### Tuning the mean nearest-neighbour distance of Cu2AgAuSn2 (I4mm) by pressure

This search looks for the pressure that gives Cu2AgAuSn2 (I4mm) a mean nearest-neighbour distance of 2.710 Å, within 0.002 Å. All runs use PET-OMat-S in UPET. The available settings are 0, 1.5, 3 and 4.5 GPa. No others can be run.

Run 1, at 0 GPa: 2.724 Å.

The result is too high. From physics, pressure usually brings the atoms closer together. That points to 1.5 GPa as the next setting. 1.5 GPa gives 2.711 Å.

This is close enough. The search is complete after two runs.